**Strain along [010] under uniaxial stress required for a given band gap of MgSiO3 (Cmcm)**

The question is which strain along [010] under uniaxial stress gives MgSiO3 (Cmcm) a band gap of 4.801 eV, allowing 0.020 eV. It is settled by PBEsol calculations in the unnamed plane-wave code. Runs exist for -1, 0, +1 and +2 % only.

At 0 %, the starting point, the result is 4.950 eV.

Too high, and with only one point the trend is unknown. A run at +1 % gives 4.853 eV.

A straight line through the last two runs reaches the target at about +1.5 %. The nearest available setting is +2 %, which gives 4.747 eV.

No setting meets the target. Neighbouring settings +1 % and +2 % give results on either side of 4.801 eV, both outside the tolerance. Of the two, +1 % comes closest with 4.853 eV, and a linear interpolation places the target at about +1.5 %.